Search over the biaxial strain in the (111) plane for GaAl3As4 (P-43m), target band gap 0.968 eV, tolerance 0.030 eV. Method r2SCAN, program VASP. Geometries come from an earlier relaxation with PBE. The calculations can be done at 0, +1.5, +3 and +4.5 % and at no other settings.

At 0 % the first run gives 1.375 eV. The starting setting was the end of the available range, and its value was too high. The search can move in one direction only. Next: +1.5 %, giving 1.182 eV. From a linear estimate through the last two points, the target lies at about +3.2 %. The nearest setting available is +3 %, which gives 0.987 eV. That meets the target 0.968 eV within tolerance. Search stopped after three runs.